Using Stillinger-Weber in LAMMPS, we looked for the strain along [0001] under uniaxial stress at which the mean nearest-neighbour distance of CdHgSeS (P3m1) comes to 2.5425 Å, allowing a deviation of 0.0010 Å. Calculations are available only at -1.6, -0.8, 0, +0.8 and +1.6 %, so the answer is limited to these settings.

The search began at +1.6 %, where the value is 2.5627 Å. So far the result is too high. Because stretching a crystal usually moves its atoms apart, the search continued with 0 % and obtained 2.5522 Å. A linear estimate from the last two runs points to about -1.48 %. We used -1.6 %, as near to this as possible, and found 2.5421 Å. This lies within the tolerance around the target of 2.5425 Å, so the search ends after three runs.